The aim is to find, among 10 crystals that contain gallium, one with a band gap of 2.089 eV, to within 0.060 eV. Candidates are calculated one after another with G0W0@PBE, using VASP. Structural relaxation was done first, with PBE+D3(BJ), and the calculations here were run on the resulting structures. The mean atomic mass of each candidate is already known and is listed below.

| candidate | structure | mean atomic mass (u) |
|---|---|---|
| LaGaTe3 | P3m1 | 118.29 |
| GaBAsN | P-6m2 | 42.37 |
| Ga2SeS | P6_3mc | 62.62 |
| GaInTe2 | P-6m2 | 109.94 |
| GaInSe2 | R3m | 85.62 |
| Al3GaTe2SeS | P3m1 | 64.61 |
| Ga2SeS | P-3m1 | 62.62 |
| Li3Al2GaS6 | C2 | 28.07 |
| Ga2TeSe | P-3m1 | 86.50 |
| Ga3InS4 | P3m1 | 56.53 |

For crystals that contain gallium, earlier results suggest that mean atomic mass and band gap move in opposite directions: a higher mean atomic mass usually means a smaller band gap. This is how the candidates are chosen.

First calculated: Al3GaTe2SeS, giving 1.405 eV.

The value falls short, so the next choice is Ga3InS4, with a lower mean atomic mass of 56.53 u. It comes out at 2.211 eV.

Too high, so a higher mean atomic mass is wanted next. Ga2SeS (P6_3mc), with 62.62 u, gives 2.107 eV.

The result is within the tolerance. This is the crystal we were searching for.